Search over share of Sb replaced by Bi for a target volume per atom of SbAs (C2/m)

This section determines the share of Sb replaced by Bi for which SbAs (C2/m) has a volume per atom of 30.19 Å³, with a tolerance of 0.10 Å³. The calculations were done with SevenNet at the SevenNet-l3i5 level. Permitted settings for the runs: 0, 16.7, 66.7, 83.3 and 100 %.

At 66.7 %, the calculated value is 29.67 Å³. The value is too low, and the direction of change is not yet known, so a second run is made at 83.3 %, giving 30.02 Å³. Continuing in the same direction, a run at 100 % gives 30.26 Å³. This is within the tolerance, and the search ends.